We look for the pressure at which Sc2CdSnO6 (P-6m2) has a density of 5.40 g/cm³. A deviation of up to 0.02 g/cm³ is accepted. Each run is an r2SCAN+D3(BJ)-ATM calculation with the unnamed code. Only the settings 0, 3, 6 and 9 GPa are available for runs.

At 0 GPa, the first calculation gives 5.29 g/cm³. The last result is too low. The relevant physics is that pressure raises the density. 3 GPa lies on the side this suggests. Its result is 5.41 g/cm³. This matches 5.40 g/cm³ within the tolerance. No further runs are needed.